Crystals of three elements: screening for a target c-axis lattice thermal conductivity at 300 K

Of 10 crystals of three elements, the one whose c-axis lattice thermal conductivity at 300 K equals 9.29 W/(m K) to within 1.00 W/(m K) is to be identified. Calculations are done singly, with PET-OMat-S using UPET.

The candidates and their transverse speed of sound, as obtained in earlier calculations, are as follows.

| candidate | structure | transverse speed of sound (km/s) |
|---|---|---|
| CaAs2O6 | P-31m | 3.72 |
| Zn2HgTe3 | I-4m2 | 1.72 |
| Al3As2P | I-4m2 | 3.62 |
| Cd2SeS | P3m1 | 1.80 |
| Ga5In3Sb8 | I-4m2 | 2.05 |
| In7As6P | R3m | 2.26 |
| KLiSe | P4/nmm | 2.33 |
| Cd5Te4Se | R3m | 1.57 |
| Al5InP6 | P3m1 | 3.93 |
| Ga6AsN5 | P31m | 3.80 |

In earlier work on crystals of three elements, crystals with a higher transverse speed of sound have mostly shown a higher c-axis lattice thermal conductivity at 300 K. The next candidate is chosen with this in mind.

The first calculation, for Al5InP6, yielded 13.52 W/(m K).

The result exceeds the target. The next candidate is therefore Al3As2P, whose transverse speed of sound is lower at 3.62 km/s. Its result was 36.11 W/(m K).

For Al3As2P, the result moved in the wrong direction. This shows that the transverse speed of sound is not all that matters. The search continues with the remaining candidates. As the value is too high, the search moved to a lower transverse speed of sound, choosing Cd2SeS (1.80 km/s). The calculation gave 10.22 W/(m K).

This identifies the crystal in question, and no further candidates were examined.